**Choice of pressure for a set volume per atom of KI (rock salt)**

This entry seeks the pressure at which KI (rock salt) has a volume per atom of 38.3 Å³. A deviation of 0.4 Å³ is accepted. The runs use PBEsol in VASP 6.6.1. Each run must use one of the settings 0, 1, 2, 3 and 4 GPa.

The first run, at 0 GPa, gives 43.1 Å³. The value so far is too high. It is known that pressure lowers the volume per atom. The next setting is chosen on the side this points to. That setting is 2 GPa. It gives 38.2 Å³. This meets the target. The answer is 2 GPa, with a value of 38.2 Å³. The search took two runs. Interpolation between the runs puts exactly 38.3 Å³ at about 1.96 GPa.